This search seeks the strain along [010] under uniaxial stress for which the minimum direct gap of HfGe3O8 (Immm) equals 1.045 eV within 0.007 eV. All runs are PBE calculations in CP2K. Only the settings -1.5, -0.75, 0, +0.75 and +1.5 % are available for calculation.

A first calculation at +0.75 % gives 1.079 eV. This is above the target. Since one run gives no direction, a second is made at +1.5 %. The result is 1.049 eV. This result matches the target of 1.045 eV within the tolerance. The search ends here, after two runs.